At what biaxial strain in the (0001) plane does the density of VAl (WC type) come to 4.462 g/cm³, within 0.020 g/cm³? I answered this with PBEsol calculations in VASP. For this part of the report, the only settings that could be modelled were 0, +1.5, +3 and +4.5 %.

A first run was made at 0 %, and the result is 4.577 g/cm³.

It is known that stretching a crystal usually lowers its density. As the result up to this point was too high, this pointed towards +1.5 %, which gave 4.471 g/cm³.

The result is within the tolerance of the target, so the search finished after two runs.